### Locating the biaxial strain in the (001) plane at which Sc2SiGeO7 (Cm) attains a target in-plane stress

We determine the biaxial strain in the (001) plane at which the in-plane stress of Sc2SiGeO7 (Cm) reaches -2.31 GPa to within 0.30 GPa, using r2SCAN+rVV10 calculations in the unnamed code. The search is restricted to the discrete settings -1.6, -0.8, +0.8 and +1.6 %.

The first calculation, at -1.6 %, gives -3.16 GPa. The result to date is too low. It is established that more stretching needs more tensile stress, so the search continues with +0.8 %, for which a value of 1.62 GPa is obtained. The last two runs, joined by a straight line, indicate a setting of about -1.17 %. The nearest available choice is -0.8 %, returning -1.59 GPa. Neither of the neighbouring settings -1.6 % and -0.8 % reproduces -2.31 GPa within the tolerance, although their results lie on either side of it. The closest value, -1.59 GPa, is that of -0.8 %. A linear estimate between the two places the target at about -1.17 %.

The table below collects every run reported here, in the sequence in which it was performed.

| strain (%) | in-plane stress (GPa) |
|---|---|
| -1.6 | -3.16 |
| 0.8 | 1.62 |
| -0.8 | -1.59 |